Biaxial strain in its plane needed to reach a target maximum zone-centre phonon frequency without LO shift for SnSeS (single layer)

Using UPET 0.3.1 with PET-OMAD-S, we look for the biaxial strain in its plane at which the maximum zone-centre phonon frequency without LO shift of SnSeS (single layer) comes to 314.98 cm⁻¹, to within 1.00 cm⁻¹. Runs are possible only at 0, +1, +2 and +3 %.

A first calculation at 0 % returns 321.35 cm⁻¹. Too high: that was the outcome of the first run, made at the end of the available range. With the search now confined to one side, +2 % is tried next and gives 308.56 cm⁻¹. Drawing a straight line through the last two points puts the target near +1.0 %, so +1 % comes next and gives 314.85 cm⁻¹. The target of 314.98 cm⁻¹ is met within the tolerance, and the search is complete after three runs.